At what pressure does the mean nearest-neighbour distance of Nb2Se5 (I4/mmm) come to 2.458 Å, within 0.003 Å? I answered this with RPBE calculations in SIESTA. For this part of the report, the only settings that could be modelled were 0, 1, 2, 3 and 4 GPa.

At 4 GPa, the first calculation gives 2.431 Å. It is known that pressure usually brings the atoms closer together. As the result up to this point was too low, this pointed towards 2 GPa, which gave 2.457 Å. This is within the tolerance, so the search ended here.